## Searching over the strain along [100] under uniaxial stress for a wanted density of states near the Fermi level of Ti2NbWO8 (Immm)

We vary the strain along [100] under uniaxial stress for Ti2NbWO8 (Immm). The goal is a density of states near the Fermi level of 0.513 states/eV per atom, within 0.005 states/eV per atom. The calculations use PBEsol in GPAW. The runs are limited to 0, +1.5, +3 and +4.5 %.

We start at +1.5 %. The result is 0.542 states/eV per atom. The result is above the target. We do not yet know the direction. A second run at +4.5 % gives 0.613 states/eV per atom. The last two runs give a linear estimate of about +0.3 %. The nearest available setting is 0 %. There we get 0.514 states/eV per atom. The value lies within the tolerance. We stop after three runs.

The table below lists all runs described above, in the order in which they were made.

```
strain (%),DOS within 0.4 eV of the Fermi level (states/eV per atom)
1.5,0.542
4.5,0.613
0,0.514
```